# The biaxial strain in the (0001) plane at which In2Se3 (P6_1) reaches a target volume per atom

At which biaxial strain in the (0001) plane does the volume per atom of In2Se3 (P6_1) reach 30.102 Å³, within 0.040 Å³? r2SCAN calculations in VASP answer this. Runs are possible at -1, -0.5, 0, +0.5 and +1 %, and at no other setting.

A first run at 0 % returns 29.904 Å³.

The current result is too low. We use the fact that stretching a crystal usually gives it more volume and choose +1 % as the next setting. This run gives 30.276 Å³.

The last two runs, joined by a straight line, reach the target near +0.53 %. The run at +0.5 %, the nearest setting, returns 30.096 Å³.

With this run the target 30.102 Å³ is met within the tolerance. The search is complete after three runs.